### Finding a target density in crystals that contain carbon

We search 14 crystals that contain carbon for one with a density of 3.06 g/cm³, within 0.20 g/cm³. Each candidate is calculated separately with r2SCAN in the unnamed code. The table lists the known mean atomic mass of every candidate.

```
candidate     structure  mean atomic mass (u)
Si7C                 Pm                    26
Ca2C       antifluorite                    31
Y2CF2             P-3m1                    46
CO2                Imma                    15
CO            CsCl type                    14
H2CI2              Fmm2                    54
SiC5               P3m1                    15
ZnSb2C            P-4m2                    80
CoC           rock salt                    35
K2CaC2O6           R-3m                    22
La3PbC            Pm-3m                   127
Ge3C3N8              Pm                    26
SiC                Pmma                    20
Ti3C2              R-3m                    34
```

Earlier results for crystals that contain carbon show that a higher mean atomic mass mostly goes with a higher density. This guides the choice. For Ge3C3N8, the first candidate, the density is 4.59 g/cm³. This is too high, so we pick a crystal with a lower mean atomic mass: CO, at 14 u. It gives 3.00 g/cm³. This is the crystal we wanted. We stop here.